# Crystals that contain bismuth: picking one by its effective electron mass

Among 8 crystals that contain bismuth, we want the one that reaches an effective electron mass of 1.964 mₑ, within 0.006 mₑ. We compute the effective electron mass with LDA in GPAW, one crystal after another. The structures we start from come out of an earlier relaxation with PBE+D3(BJ), not with the method used here. Here is the band gap for each candidate, taken from earlier calculations.

| candidate | structure | band gap (eV) |
|---|---|---|
| BiClO | P4/nmm | 2.5 |
| Bi2SeSCl2 | Pmc2_1 | 1.5 |
| YBiI6 | R3 | 2.7 |
| BiBr3 | P-31m | 2.4 |
| BiSbS3 | P2_1/m | 0.4 |
| BiI3 | P-31m | 2.0 |
| Bi4Se3SCl4 | Pm | 1.5 |
| Bi4SeS3Cl4 | Pm | 1.5 |

For crystals that contain bismuth, earlier results tell us something useful: when the band gap is larger, the effective electron mass is mostly larger too. So we let the band gap steer the search.

We try BiBr3 first and find 0.465 mₑ.

The result is below the target, so we go for a larger band gap. With YBiI6, at 2.7 eV, we get 1.961 mₑ.

This crystal meets 1.964 mₑ, and we need to look no further.